The transverse speed of sound of elemental crystals and the search for a prescribed value

One of 9 elemental crystals with a transverse speed of sound of 12.44 km/s, within a tolerance of 0.30 km/s, is sought. The candidates are calculated in turn with SCC-DFTB, using DFTB+ 25.1. Values of the volume per atom are available from earlier calculations for all candidates and are summarised in the following table.

```
candidate,volume per atom (Å³)
Si (C2/m),21.2
C (P6_3/mmc),5.6
Si (diamond),20.3
Si (P6_3/mmc),20.4
C (P4_32_12),5.6
C (Ia-3),5.6
Si (Cmcm),22.0
Si (R-3),18.2
C (R-3),5.6
```

The choice is guided by a trend seen in earlier results for elemental crystals: among them, a larger volume per atom mostly goes with a lower transverse speed of sound.

The search begins with Si (P6_3/mmc), and its transverse speed of sound is found to be 5.20 km/s. A crystal with a smaller volume per atom is needed because the last value is too low. The choice falls on C (P6_3/mmc) (volume per atom 5.6 Å³), which gives 12.67 km/s. Since this value lies within the tolerance, the crystal is identified as the one that was sought, two runs having been made in all.